Calculations with PBEsol in VASP 6.6.1 are used to find the biaxial strain in the (001) plane at which Ga3SbAsP (Imm2) has a density of 5.07 g/cm³. A deviation of up to 0.01 g/cm³ is accepted. Only -0.5, 0, +0.5 and +1 % are possible as settings for the runs.

The first setting is 0 %, and it gives 5.12 g/cm³. The current result is too high, and stretching a crystal usually lowers its density. The search therefore continues with +0.5 %, which gives 5.10 g/cm³. Drawing a straight line through the last two results puts the target near +1.25 %. The next run is at +1 %, the nearest setting available, and gives 5.07 g/cm³. That meets the target within the tolerance, so the search finishes with three runs.